A search of crystals of space group Cmmm that contain oxygen for a given effective electron mass

The question to be answered is which of 8 crystals of space group Cmmm that contain oxygen has an effective electron mass of 0.30 mₑ, within 0.04 mₑ. The effective electron mass is calculated for one candidate at a time with PBEsol in CP2K 2026.2. The geometries were taken from an earlier relaxation carried out with r2SCAN.

For each candidate, the minimum direct gap has been calculated previously. These values are collected in the table.

| candidate | minimum direct gap (eV) |
|---|---|
| ZrHf2GeO8 | 2.34 |
| TiSiGe2O8 | 1.69 |
| HfSiGe2O8 | 2.19 |
| ZrHf2SiO8 | 2.52 |
| SiGeO4 | 2.98 |
| Hf3SnO8 | 2.19 |
| HfSn2Pb3O9 | 2.55 |
| Hf3TiO8 | 1.75 |

Earlier results for crystals of space group Cmmm that contain oxygen show a tendency for a larger minimum direct gap to go with a smaller effective electron mass, and this tendency guides the search. The search is begun with ZrHf2SiO8, for which 0.91 mₑ is obtained. Since the result exceeds the target, the next candidate should have a larger minimum direct gap. SiGeO4 is chosen (2.98 eV), and 0.34 mₑ is obtained. For SiGeO4, a value of 0.34 mₑ is found, which meets the target. The search is therefore complete after two runs.